We have 11 films with (110) faces that contain tin. We want one with a work function of 4.10 eV, give or take 0.02 eV. Each candidate is calculated in turn with PBEsol in the unnamed plane-wave code.

Earlier calculations give the mean nearest-neighbour distance of each candidate. The table lists these values.

```
candidate           crystal structure                     film  mean nearest-neighbour distance (Å)
MnNi2Sn(110)                  Heusler                    8.4 Å                                 2.50
Be5Sn5Bi4Sb6(110)                   –  11 Å, Bi at the surface                                 2.53
Cu2AuSn3(110)                    C2/m                   12.4 Å                                 2.61
IrSnSe(110)                    P2_1/c                    8.6 Å                                 2.47
ThPdSn(110)              half-Heusler                   11.9 Å                                 2.81
Al6Co5Cu5Sn4(110)                   –  10 Å, Sn at the surface                                 2.46
Ti7Ru14Si5Sn2(110)                  –  15 Å, Sn at the surface                                 2.54
CuSn4(110)                          –   8 Å, Sn at the surface                                 2.65
NiSn(110)                        Pnma                    9.6 Å                                 2.51
Ni3Sn2Bi2(110)                   C2/m                   11.6 Å                                 2.56
BeSnSb2(110)                    I-42d                    6.4 Å                                 2.50
```

For films with (110) faces that contain tin, mean nearest-neighbour distance and work function tend to move in opposite directions. A larger mean nearest-neighbour distance mostly means a smaller work function. This trend steers the search.

1. The first candidate is Al6Co5Cu5Sn4(110). Its work function comes out as 4.15 eV.
2. Too high. The next choice is MnNi2Sn(110), whose mean nearest-neighbour distance is larger, at 2.50 Å. Its result is 4.52 eV.
3. The rule of thumb does not hold for MnNi2Sn(110). Its result moved away from the target. Clearly, the mean nearest-neighbour distance is not the only factor. We are above the target. We pick a crystal with a larger mean nearest-neighbour distance. That is Cu2AuSn3(110), with 2.61 Å, and it gives 4.45 eV.
4. Above the target, so we move to a larger mean nearest-neighbour distance. CuSn4(110) (2.65 Å) yields 4.11 eV.

This crystal is the one sought. The search took four runs.